### Locating the share of Hg replaced by Zn at which CdHg3Te4 (P-43m) attains a prescribed lattice parameter a

For CdHg3Te4 (P-43m), the aim is to find the share of Hg replaced by Zn at which the lattice parameter a comes to 6.371 Å within 0.010 Å. Calculations with Stillinger-Weber, carried out in LAMMPS, settle the matter. Only the settings 0, 33.3, 66.7 and 100 % are open to calculation, which means that the value in question has to be located within this fixed set.

The first run, at 100 %, gives 6.193 Å.

The search began at an end of the available settings, where the result proved too low. With every remaining option on the opposite side, the natural next step was 66.7 %, and it produced 6.282 Å.

A straight line through the last two runs reaches the target at about 33 %. The nearest available setting is 33.3 %, which gives 6.375 Å.

With this value inside the tolerance, the search comes to an end.